You want to know what biaxial strain in the (100) plane brings the density of GaInAsP (Pm) to 5.03 g/cm³, give or take 0.02 g/cm³. I find out with LDA in CP2K 2026.2. The available runs cover -3, -1.5, 0, +1.5 and +3 %, with nothing in between.

My first run is at +3 %. It gives 4.92 g/cm³.
So far the value comes out too low. I choose +1.5 % next because stretching a crystal usually lowers its density, and it gives 5.03 g/cm³.
This meets the target 5.03 g/cm³ within the tolerance, so no further runs are needed.